At what thickness of a film with (11-20) faces does the ionisation energy of BeCdTeSe (P3m1) come to 5.686 eV, within 0.010 eV? Calculations with PBE in VASP provide the answer. Only a fixed set of settings could be run, namely 6.2, 8.3, 10.4 and 12.5 Å.

At 10.4 Å, the first calculation yielded 5.514 eV. As the result was below the target and its direction of change was not yet known, I tried 8.3 Å next and obtained 5.627 eV.

Since the value moved toward the target but fell short, I went further, to 6.2 Å, and obtained 5.691 eV. With this value inside the tolerance, I ended the search, having made three runs.

The table below collects each of these runs in chronological order.

| thickness (Å) | ionisation energy (eV) |
|---|---|
| 10.4 | 5.514 |
| 8.3 | 5.627 |
| 6.2 | 5.691 |